# Searching crystals of space group Pnma for a target band gap on the k-point mesh

The aim is to find, among 10 crystals of space group Pnma, one with a band gap on the k-point mesh of 1.3 eV to within 0.1 eV. Each candidate was calculated in turn with PBE+U in VASP 6.6.1. A gap below 0.1 eV counts as zero.

The candidates with their known mean atomic mass:

```
candidate  mean atomic mass (u)
RbMnSbO4                   46.6
TlNiO3                     62.2
CoPbBO4                    48.7
SrCoGeO4                   40.5
EuHfS3                     85.3
NaCoSiO4                   24.9
NdVO3                      48.6
EuGaPt                    138.9
PrGdIn                    137.7
Gd3CuSi2                   98.6
```

Going by earlier results for crystals of space group Pnma, candidates with a higher mean atomic mass should mostly have a smaller band gap on the k-point mesh, so the choice is made on that basis.

1. For EuGaPt, the first candidate, the band gap on the k-point mesh is 0.0 eV.
2. The value is too low, so the next candidate, EuHfS3, has a lower mean atomic mass (85.3 u). It yields 0.9 eV.
3. A straight line through the last two results puts the target at a mean atomic mass of about 61.5 u. Of those left, TlNiO3 comes nearest (62.2 u), and it gives 0.0 eV.
4. For TlNiO3 the value went the wrong way despite the rule of thumb, which shows that the mean atomic mass does not decide everything. We carried on. Since the value falls short, we chose NaCoSiO4, with a lower mean atomic mass of 24.9 u, and obtained 1.3 eV.

So this is the one, and the search is complete after four runs.